At which strain along [100] under uniaxial stress does the volume per atom of Al2Ru (I4/mmm) reach 13.76 Å³, within 0.01 Å³? Calculations with MACE-MPA-0 in MACE answer this question. For this search, the permitted settings are -1.5, -1, -0.5 and 0 % and no others.

The first run, at 0 %, gives 13.79 Å³.

It is known that stretching a crystal usually gives it more volume. As the current value is too high, the next setting is -0.5 %, and it gives 13.76 Å³.

Since the result falls within the tolerance of the target, the search ends.